Which pressure puts the density of Mo2TeSe2S (P3m1) at 7.544 g/cm³, allowing 0.040 g/cm³ either way? Runs with PET-OMAD-S+D3(BJ) in UPET provide the answer. Runs were possible at a fixed set of values, namely 0, 2, 4, 6 and 8 GPa.

A first run at 0 GPa returns 7.414 g/cm³. The result is too low. Basic physics says that pressure raises the density. This makes 4 GPa the sensible next setting. It returns 7.793 g/cm³. The last two runs define a straight line. It hits the target at roughly 1.4 GPa. At 2 GPa, the nearest setting, the value is 7.615 g/cm³. Here the search comes up empty. The target of 7.544 g/cm³ falls between the results of the neighbouring settings 0 GPa and 2 GPa. Neither one is close enough. 2 GPa comes nearest, with 7.615 g/cm³. Interpolating in a straight line suggests the target would be reached at about 1.3 GPa.

Here are all the runs, in the order they were carried out.

| pressure (GPa) | density (g/cm³) |
|---|---|
| 0 | 7.414 |
| 4 | 7.793 |
| 2 | 7.615 |